**WMoB4 (P-3m1): finding the right biaxial strain in the (0001) plane for a target mean nearest-neighbour distance**

What biaxial strain in the (0001) plane puts the mean nearest-neighbour distance of WMoB4 (P-3m1) at 1.932 Å? Within 0.002 Å is good enough. We try settings one by one with PBEsol in VASP 6.6.1. The choices are -1.2, 0, +1.2 and +2.4 %. Those are the only settings we can run.

Let's begin at +2.4 %. We get 1.961 Å. Right now we are too high. Here is the physics: stretching a crystal usually moves its atoms apart. That points to +1.2 %. The result is 1.946 Å. Put a straight line through those two points. The target sits at roughly +0.1 %. We run 0 %, the nearest setting, and get 1.932 Å. That is close enough to 1.932 Å. The search is done after three runs.